A target minimum direct gap among crystals that contain selenium

We have 12 crystals that contain selenium and want one with a minimum direct gap of 1.6 eV, give or take 0.2 eV. The minimum direct gap is obtained from GLLB-SC calculations in GPAW 26.7.0, for one candidate after another. We take the structures as relaxed with r2SCAN, a separate method from the one behind the tabulated values.

The mean atomic mass is already known for every candidate and is listed below.

| candidate | structure | mean atomic mass (u) |
|---|---|---|
| GeSe2O6 | P2_1/c | 36.3 |
| Zn4Te3Se | I-42m | 90.4 |
| Mg4Te3Se | I-42m | 69.9 |
| CaGa2Se4 | I-4 | 70.8 |
| Mg2TeSe | R-3m | 63.8 |
| Zn2Pb2Se3S | Pm | 101.8 |
| Mg2SeS | P3m1 | 39.9 |
| CsKMgSe2 | P-4m2 | 70.9 |
| Sr2SeS | R-3m | 71.6 |
| GeSn2Te2Se | P3m1 | 107.4 |
| Ba2CdSe2F2 | P-4m2 | 83.3 |
| Zn2CdHgTe2Se2 | Cmm2 | 107.1 |

In earlier results for crystals that contain selenium, candidates with a higher mean atomic mass have mostly had a smaller minimum direct gap, which points the search in a useful direction.

We calculate CsKMgSe2 first and obtain 4.2 eV.

Too high. The next candidate, Zn2CdHgTe2Se2, has a higher mean atomic mass (107.1 u) and gives 0.6 eV.

A straight line through the last two results puts the target at a mean atomic mass of about 97.0 u. Of the candidates left, Zn2Pb2Se3S comes nearest (101.8 u), and it gives 1.9 eV.

There is no match, then. According to both the search rule and the results in hand, the crystal we want ought to have a mean atomic mass somewhere between 101.8 u and 107.1 u. None of the untried candidates lies between those values. Of everything computed, Zn2Pb2Se3S came closest, at 1.9 eV.